### Dependence of the volume per atom of InP (zinc blende) on strain along [110] under uniaxial stress

For InP (zinc blende), the strain along [110] under uniaxial stress that gives a volume per atom of 25.017 Å³ within 0.010 Å³ is determined with PBEsol, using GPAW 26.7.0. No settings other than -2.25, -1.5, -0.75 and 0 % can be used for runs.

A first run is made at 0 % and gives 25.277 Å³. Because stretching a crystal usually gives it more volume, and the value so far is too high, the search was moved to -0.75 %. A value of 25.193 Å³ was found. A straight line through the last two runs reaches the target at about -2.32 %. The nearest available setting, -2.25 %, gives 25.020 Å³. The result is close enough to 25.017 Å³, so the search is ended. In total, three runs were made.